Which biaxial strain in the (0001) plane puts the band gap of WMoS4 (P-6m2) at 0.939 eV, within 0.010 eV? Calculations with r2SCAN in GPAW settle it. The crystal structures used here were relaxed with PBE+D3(BJ) first. Runs are only available at -2.4, -1.2, 0, +1.2 and +2.4 %.

I started at 0 % and got 0.903 eV.

Too low, but one run can't show which way to move. A second run at −1.2 %: 0.937 eV.

Close enough to 0.939 eV, so that ends the search after two runs.